**Finding a crystal with a target elastic constant C13 among crystals that contain nickel**

The aim is to find, among 12 crystals that contain nickel, one with an elastic constant C13 of 161.34 GPa to within 6.00 GPa. Each candidate is calculated in turn with PBEsol in Quantum ESPRESSO.

Below is the formation energy of each candidate, as obtained in earlier calculations.

```
candidate            formation energy (eV/atom)
ZrNi2Si2 (I4/mmm)                         −0.89
Sc3Al3Ga2Ni (P-62m)                       −0.71
ZnNiCu2 (P4/mmm)                          −0.13
NiRh3 (P-6m2)                              0.08
TlNi2S2 (I4/mmm)                          −0.37
K2NiCl4 (P4/mmm)                          −1.42
NiS (rock salt)                           −0.32
FeNiPt2 (P4/mmm)                          −0.20
NiRu2 (P6_3/mmc)                           0.10
Al4Co2NiPt (P4/mmm)                       −0.68
NbNi2Rh (P4/mmm)                          −0.39
ZnNi (P4/mmm)                             −0.27
```

Earlier results for crystals that contain nickel show that those with a higher formation energy mostly have a higher elastic constant C13. This guides the choice of candidates.

We begin with NiRh3, which gives 190.18 GPa. Since the value is above the target, we turn to FeNiPt2, with a lower formation energy of −0.20 eV/atom. It returns 189.75 GPa. This is too high, so the next candidate has a lower formation energy: NbNi2Rh, with −0.39 eV/atom. It gives 180.96 GPa. A straight line through the last two results puts the target at a formation energy of about −0.81 eV/atom. Of the remaining candidates, ZrNi2Si2 comes nearest (−0.89 eV/atom), and it gives 150.48 GPa. The straight line through the last two results reaches the target at a formation energy of about −0.71 eV/atom. Next is Sc3Al3Ga2Ni, whose formation energy of −0.71 eV/atom is nearest, and the result is 66.32 GPa. Sc3Al3Ga2Ni did not follow the expected trend: its result lies further from the target. Other factors besides the formation energy matter, and the search continues. To raise the value, the next candidate has a higher formation energy. This is Al4Co2NiPt at −0.68 eV/atom, giving 164.89 GPa. The result is close enough to 161.34 GPa, and this crystal completes the search.